Which of 9 crystals of space group I4/mmm has a band gap of 2.5 eV, within 0.1 eV? The band gap is calculated with r2SCAN in GPAW, one candidate at a time.

Earlier calculations give the formation energy of each candidate, as listed below.

| candidate | formation energy (eV/atom) |
|---|---|
| AuPd | −0.07 |
| LiCu2Sb2 | −0.10 |
| ZrGa3 | −0.54 |
| Au5Cl4F | −0.07 |
| Cs2PdI2Br4 | −1.26 |
| NaAgO | −0.89 |
| HfH2 | −0.53 |
| Cs2BaSnBr2Cl4 | −2.03 |
| Ca4CI4 | −1.20 |

Earlier results for crystals of space group I4/mmm show that those with a higher formation energy mostly have a smaller band gap, and this guides the choice.

The first calculation, for ZrGa3, gives 0.0 eV.

The result is too low. Next is Cs2BaSnBr2Cl4, whose formation energy is lower at −2.03 eV/atom, and it gives 3.6 eV.

Since the value is too high, Cs2PdI2Br4 follows, with its higher formation energy of −1.26 eV/atom. The result is 0.8 eV.

The results and the rule behind the search point to a formation energy between −2.03 eV/atom and −1.26 eV/atom, and none of the untried candidates lies within that range. Of the crystals computed in three runs, Cs2BaSnBr2Cl4 came closest, at 3.6 eV.